**Finding the biaxial strain in the (0001) plane that gives Si5Ge3 (P3m1) its wanted mean nearest-neighbour distance**

This search asks at which biaxial strain in the (0001) plane Si5Ge3 (P3m1) reaches a mean nearest-neighbour distance of 2.3659 Å, within 0.0008 Å. GPAW with PBEsol supplies the values. The available runs use -1.5, -1, -0.5 and 0 %, and nothing lies in between.

The first run, at −0.5 %, gives 2.3720 Å. So far the value is too high. We know that stretching a crystal usually moves its atoms apart. This points to −1.5 % as the next setting, and it yields 2.3609 Å. A linear estimate gives about −1.05 %. Since −1 % is the nearest available setting, we run it and get 2.3664 Å. The search ends after three runs, at −1 %, where the value of 2.3664 Å meets the target of 2.3659 Å.

The table below lists every run described above, in the order in which we make them.

| strain (%) | mean nearest-neighbour distance (Å) |
|---|---|
| −0.5 | 2.3720 |
| −1.5 | 2.3609 |
| −1 | 2.3664 |